### Pressure as a control on the change in volume per atom of CO2 (P6_222)

For CO2 (P6_222), we search for the pressure that yields a change in volume per atom of -3.3 % within 0.2 %, running AM05 calculations in VASP 6.6.1. We restrict the runs to 3, 6, 9 and 12 GPa, and no intermediate settings are computed.

The first run, at 3 GPa, gives -1.2 %. With the first run at the edge of the range and its value too high, every remaining candidate lies on one side. The search turns to 6 GPa and obtains -2.3 %. A straight line through the last two runs reaches the target at about 8.7 GPa. The nearest available setting is 9 GPa, and it gives -3.3 %. This meets the target of -3.3 % within the tolerance, so no further runs are needed.